We search 9 crystals of space group Cmmm for a mean nearest-neighbour distance of 2.64 Å within 0.03 Å. The mean nearest-neighbour distance of each candidate is calculated separately with CHGNet 0.3.0 in the chgnet package.

The mean atomic mass is available for all candidates and appears in the following table.

| candidate | mean atomic mass (u) |
|---|---|
| VSbO4 | 39 |
| TaMo | 138 |
| NbSbO4 | 46 |
| TaSbO4 | 61 |
| TaGe | 127 |
| Re2MoO9 | 51 |
| VCoO4 | 29 |
| Ti4CN3 | 31 |
| FeNiPt2 | 126 |

Earlier results are available for crystals of space group Cmmm. They show that the mean nearest-neighbour distance mostly rises with the mean atomic mass, so a higher mean atomic mass points to a larger mean nearest-neighbour distance. This guides the selection.

1. The search starts with TaGe, which gives 2.71 Å.
2. Too high a result calls for a lower mean atomic mass. The candidate FeNiPt2, at 126 u, gives 2.64 Å.

This crystal meets the target within the tolerance. The search is complete.